### Band gap as a selection criterion for crystals that contain zirconium

Which of 8 crystals that contain zirconium has a band gap of 4.248 eV, within 0.040 eV? The band gap is calculated for one candidate at a time with HSEsol in the unnamed plane-wave code. The geometries were taken from an earlier relaxation with PBE+D3(BJ).

The known mean atomic masses of the candidates are as follows.

\begin{tabular}{lrr}
\hline
candidate & structure & mean atomic mass (u) \\
\hline
ZrHfSi2O8 & C2/m & 37.82 \\
Zr2Se3S & P3m1 & 75.24 \\
ZrHfTi2Se8 & Pmm2 & 83.10 \\
Zr3HfSe8 & P-3m1 & 90.33 \\
ZrSeS & P-3m1 & 67.42 \\
ZrS2 & CdI2 type & 51.78 \\
Zr2TeS3 & P3m1 & 67.70 \\
ZrTiS4 & P-3m1 & 44.56 \\
\hline
\end{tabular}

For crystals that contain zirconium, earlier calculations indicate that the band gap is mostly smaller where the mean atomic mass is higher. The selection of candidates follows this trend.

1. For ZrS2, the first candidate, the band gap comes out at 1.349 eV.
2. With the result below the target, ZrHfSi2O8 follows, having a mean atomic mass of 37.82 u, which is lower. Its result is 4.221 eV.

This crystal meets the target within the tolerance and is the one sought, found after two runs.